**Share of Ge replaced by Sn needed for a chosen volume per atom in SiGe (Pmma)**

Target: a volume per atom of 23.19 Å³ for SiGe (Pmma), within 0.30 Å³. I vary the share of Ge replaced by Sn and calculate with PBE, using VASP. Only 0, 25, 50, 75 and 100 % can be computed, so I stay with those.

First run, at 50 %: 24.71 Å³. Too high, direction unknown. I try 0 % and get 21.94 Å³. Drawing a straight line through the last two results, I expect the target at about 23 %. At 25 %, the nearest setting, the result is 23.26 Å³. That meets the target of 23.19 Å³, and I end the search.

The runs described above, in the order they were made:

```
share replaced (%)  volume per atom (Å³)
50                                 24.71
0                                  21.94
25                                 23.26
```